# Search among crystals that contain rhenium for a set transverse speed of sound

Search among 15 crystals that contain rhenium for a transverse speed of sound of 1.118 km/s, tolerance 0.080 km/s. Method: PET-OMat-S in UPET, one candidate per run. Earlier runs already give the mean nearest-neighbour distance for all candidates. See the table.

```
candidate  structure  mean nearest-neighbour distance (Å)
GaIrRe6       P4/nmm                                2.674
VRe3P4          Pmm2                                2.401
K2ReI6         Fm-3m                                3.040
K2ReCl6        Fm-3m                                2.639
ZrTi3Re8        P3m1                                2.709
CrReO4         P-43m                                1.837
ReTeS          F-43m                                2.509
K2ReBr6        Fm-3m                                2.809
YRe2GeC         Cmcm                                2.223
ReW3          P4/mmm                                2.744
Mn2Re2O7       Fd-3m                                2.019
Co3Re           Imm2                                2.495
TaRe2      CdI2 type                                2.725
YIr2ReSi2       Cmmm                                2.570
Zn2Re2O7       Fd-3m                                2.008
```

For crystals that contain rhenium, earlier results show a trend: those with a larger mean nearest-neighbour distance mostly have a lower transverse speed of sound. The search uses this. The first run is on Co3Re. It gives 2.938 km/s. Too high. We choose K2ReI6, with a larger mean nearest-neighbour distance of 3.040 Å. It gives 0.861 km/s. Too low. Next is a crystal with a smaller mean nearest-neighbour distance: K2ReBr6, at 2.809 Å. It gives 1.067 km/s. That matches the target of 1.118 km/s. This is the crystal sought.